Target: a minimum direct gap of 0.95 eV, within 0.03 eV, among 11 crystals that contain indium. Candidates are computed one by one using PBE in FLEUR. Structures were relaxed beforehand with PBE+D3(BJ).

The mean atomic mass is already known for all candidates:

| candidate | structure | mean atomic mass (u) |
|---|---|---|
| AlInS3 | Cm | 47.60 |
| InTe | P-6m2 | 121.21 |
| GaInS2 | R3m | 62.17 |
| In2SeS | P-3m1 | 85.17 |
| InCuBr4 | C2/m | 83.00 |
| InSe | P-6m2 | 96.90 |
| GaInSe2 | P6_3mc | 85.62 |
| GaInSe2 | P-6m2 | 85.62 |
| GaInS2 | P-6m2 | 62.17 |
| InS | R3m | 73.44 |
| GaIn2Se3 | C2/m | 89.38 |

Earlier results for crystals that contain indium show that those with a higher mean atomic mass mostly have a smaller minimum direct gap, which guides the choice.

Starting with InSe, the minimum direct gap comes out as 0.29 eV. Since the value is too low, we pick InS with its lower mean atomic mass (73.44 u) and obtain 0.74 eV. Below the target, hence GaInS2 (R3m) next, whose mean atomic mass of 62.17 u is lower. Result: 0.94 eV. The target, 0.95 eV, is met within tolerance, so the search ends with this crystal after three runs.